YB6 (Pm-3m): reaching a set volume per atom by adjusting pressure

The aim of this search is the pressure that brings the volume per atom of YB6 (Pm-3m) to 9.40 Å³ within 0.02 Å³. All runs use r2SCAN in the unnamed plane-wave code. Runs are possible only at 0, 2.5, 5, 7.5 and 10 GPa, so the answer has to come from these settings.

I started at 0 GPa, which gives 9.77 Å³. The value so far was too high. Since pressure lowers the volume per atom, I moved to 2.5 GPa, on the side this points to, and obtained 9.64 Å³. A straight line through the last two runs reaches the target at about 7.1 GPa. The nearest available setting is 7.5 GPa, which gives 9.40 Å³. That is close enough to the target of 9.40 Å³, and the search ends here.